### Searching crystals that contain tungsten for a wanted formation energy

Among 13 crystals that contain tungsten, we are looking for one whose formation energy is −0.12 eV/atom, to within 0.02 eV/atom. Each candidate is calculated in turn with PBEsol in GPAW 26.7.0. Earlier calculations provide the volume per atom of every candidate, as listed here.

```
candidate    structure  volume per atom (Å³)
Ta2W2Si5Ge3         Pm                  14.5
WS3             P6/mmm                  27.4
W2MoN3           P-6m2                  10.0
W3Mo               P-1                  15.6
Ti3Al2W3C4        P3m1                  12.0
AlCo2W         Heusler                  12.4
TiW2            I4/mmm                  15.6
Co3Ir3W2          Amm2                  13.0
Ta2Ru9W         P4/mmm                  14.2
WMo3              R-3m                  15.4
VW2N3            P-6m2                   9.6
TaW3C2N2            Cm                  10.3
TaW2C3           P-6m2                  10.6
```

Earlier results for crystals that contain tungsten show that those with a larger volume per atom mostly have a higher formation energy as well. We use this to guide the choice among the candidates.

The first candidate is WMo3, and its formation energy comes out at 0.00 eV/atom.

That is too high, so next we take a crystal with a smaller volume per atom: Co3Ir3W2, whose volume per atom is 13.0 Å³. It gives −0.22 eV/atom.

From a straight line through the previous two results, the target should sit at a volume per atom near 14.1 Å³. The best match left is Ta2Ru9W, whose volume per atom is 14.2 Å³, and it gives −0.13 eV/atom.

This crystal matches the target of −0.12 eV/atom, so the search ends after three runs.